The pressure needed for a chosen Fermi velocity in TiAlW (P-6m2)

Target: a Fermi velocity of 5.01 ×10⁵ m/s for TiAlW (P-6m2), with a tolerance of 0.01 ×10⁵ m/s. We vary the pressure and calculate each case with RPBE in VASP 6.6.1. The settings we can actually compute are 0, 2.5, 5 and 7.5 GPa, and no others.

The first run, at 5 GPa, gives 4.98 ×10⁵ m/s. The value falls short, but one run gives no direction. At 0 GPa we get 4.83 ×10⁵ m/s. Wrong direction. We switch to 7.5 GPa on the other side and get 5.05 ×10⁵ m/s. 5 GPa and 7.5 GPa are neighbouring settings, and the target of 5.01 ×10⁵ m/s lies between their results. Neither result is within the tolerance, though. The closer one is 5 GPa, at 4.98 ×10⁵ m/s. A straight line between the two results reaches 5.01 ×10⁵ m/s at about 6.1 GPa.